Biaxial strain in the (001) plane as a means to set the mean nearest-neighbour distance of SiC (zinc blende)

Using ABINIT with LDA, we search for the biaxial strain in the (001) plane that brings the mean nearest-neighbour distance of SiC (zinc blende) to 1.854 Å within 0.001 Å. Calculations are available only at -3.6, -2.4, -1.2 and 0 %.

We begin at 0 % and obtain 1.873 Å.

With the value too high, the next step follows from physics: stretching a crystal usually moves its atoms apart. Hence -1.2 %, giving 1.863 Å.

Linear estimation puts the target at about -2.3 %. The nearest setting available is -2.4 %, giving 1.854 Å.

This meets the target of 1.854 Å within tolerance, ending the search after three runs.

Runs are summarized below in the sequence in which they were carried out.

```
strain (%)  mean nearest-neighbour distance (Å)
0                                         1.873
-1.2                                      1.863
-2.4                                      1.854
```